Target lattice parameter c for B8AsPN6 (Pmm2): search over pressure

At which pressure does the lattice parameter c of B8AsPN6 (Pmm2) reach 4.7700 Å, within 0.0010 Å? We answer this with PET-MAD-S 1.6+D3(BJ) calculations in UPET 0.3.1. The available runs cover 0, 1.5, 3 and 4.5 GPa and no other settings.

We start at 1.5 GPa and obtain 4.7822 Å. Setting 4.5 GPa is tried next and gives 4.7701 Å. The choice follows from the last result being too high, since pressure usually shortens the lattice parameters. The result is close enough to 4.7700 Å, and no further runs are needed.